Sought: the pressure at which Cs2PdC2 (P-3m1) has a density of 4.68 g/cm³, within 0.02 g/cm³. Calculated with PBE in GPAW 26.7.0. The available settings are limited to 0, 0.5, 1 and 2 GPa.

First run at 0 GPa: 4.35 g/cm³. The current value is too low. It is known that pressure raises the density. The next setting is therefore 0.5 GPa, giving 4.44 g/cm³. A straight line through the last two runs reaches the target at about 1.83 GPa. The nearest available setting, 2 GPa, gives 4.69 g/cm³. The result is within the tolerance, and the search stops.